The target is a lattice parameter a of 10.875 Å for Rb2InAgBr6 (Fm-3m), with a tolerance of 0.030 Å. The setting varied is share of Br replaced by Cl, and each point is calculated with PET-MAD-S 1.6 in UPET. Runs are restricted to 0, 16.7, 83.3 and 100 %, with no intermediate settings possible.

We start at 100 % and obtain 10.416 Å.
Too low a value from the first run, made at the outermost setting, leaves one side to search. Running 83.3 % next yields 10.514 Å.
A straight line through the last two results puts the target near 22 %. We run the nearest available setting, 16.7 %, and get 10.879 Å.
This meets the target within the tolerance, which ends the search.